The task is to find, among 13 crystals that contain titanium, one whose formation energy is −1.32 eV/atom within 0.06 eV/atom. Candidates are calculated one by one with PBE+D3(BJ), using the unnamed code. As a starting point, the mean nearest-neighbour distance of each candidate is taken from earlier calculations and shown in the table.

| candidate | mean nearest-neighbour distance (Å) |
|---|---|
| Zr3TiSe8 (Pmm2) | 2.5616 |
| Ti4Se3S5 (P3m1) | 2.4699 |
| TiSnSe3S (Pm) | 2.5426 |
| TiBiO3 (R-3) | 1.9994 |
| Ti2Cd2P3Cl3 (C2/m) | 2.4858 |
| ZrHfTiN3 (P3m1) | 2.1961 |
| TiNbW2Se4S4 (P-6m2) | 2.4903 |
| Ti2AlPd3I2 (I-4m2) | 2.7287 |
| TiWSeS3 (P3m1) | 2.4349 |
| TiO2 (I4_1/amd) | 1.9356 |
| Ti3Se4S2 (P-3m1) | 2.4799 |
| TiWSnSe6 (Cm) | 2.5686 |
| TiTeS (P6_3mc) | 2.5362 |

For crystals that contain titanium, earlier results link a larger mean nearest-neighbour distance to a higher formation energy in most cases. The choice of the next candidate follows this rule. The search starts with TiO2. Its formation energy is −3.06 eV/atom. This is too low, so a crystal with a larger mean nearest-neighbour distance comes next: TiTeS, with 2.5362 Å. It gives −0.97 eV/atom. Drawing a straight line through the last two points, one expects the target at a mean nearest-neighbour distance of roughly 2.4356 Å. The nearest remaining crystal is TiWSeS3, with 2.4349 Å, which yields −1.02 eV/atom. Since the value exceeds the target, the search moves to ZrHfTiN3, whose mean nearest-neighbour distance of 2.1961 Å is smaller. Its result is −1.83 eV/atom. In this case the search yields no crystal that meets the requirement. According to the calculations and the rule that directed the choice of candidates, the mean nearest-neighbour distance sought lies between 2.1961 Å and 2.4349 Å. None of the untried crystals has a value there. The closest of the results, −1.02 eV/atom, was obtained for TiWSeS3 in the course of four runs.